Which of 10 films that contain oxygen has an electron affinity of 4.7 eV, within 0.1 eV? We calculate the electron affinity one candidate at a time with PBE+rVV10L in VASP. The crystal structures were relaxed beforehand with PBE.

Earlier calculations give the band gap of each candidate, listed below.

| candidate | crystal structure | film | band gap (eV) |
|---|---|---|---|
| HfSnO4(001) | P2/c | 10.6 Å | 2.119 |
| SnO2(100) | Pbcn | 9.6 Å | 0.979 |
| BaSrO2(110) | P4/mmm | 10.9 Å | 1.819 |
| TaNbO5(100) | Pmn2_1 | 5.8 Å | 2.267 |
| Ta2O5(010) | Cmmm | 13.1 Å | 0.948 |
| In2O3(0001) | R-3c | 4.9 Å | 1.115 |
| LuTaO4(001) | P2/c | 10.5 Å | 3.517 |
| ZrSiO4(001) | I4_1/a | 10.6 Å | 3.955 |
| CaLaAlO4(100) | I4mm | 9.3 Å | 2.666 |
| Mg2ZnO3(001) | – | 9 Å, Mg at the surface | 1.241 |

Among films that contain oxygen, a larger band gap has mostly gone with a smaller electron affinity in earlier results, which helps us decide what to try.

Our first calculation is for BaSrO2(110), and it gives an electron affinity of 1.3 eV. With the result below the target, the next choice is Ta2O5(010), which has a smaller band gap of 0.948 eV. Its result is 4.7 eV. This is close enough, so the search ends with this crystal after two runs.